Calculations with GPAW at the LDA level are used to find the biaxial strain in the (001) plane at which SrSiO3 (cubic perovskite) has a mean nearest-neighbour distance of 1.966 Å ± 0.001 Å. Runs exist for -1.5, -1, -0.5 and 0 % only. Other settings are not covered.

Run 1: −1 %, result 1.954 Å. Value so far: too low. Physically, stretching a crystal usually moves its atoms apart. The search therefore moves to −0.5 %, with the result 1.960 Å. From the last two points, a straight line predicts the target at about 0.00 %. Running at 0 %, the nearest available value, gives 1.966 Å. That lies within the tolerance, so no further runs are made.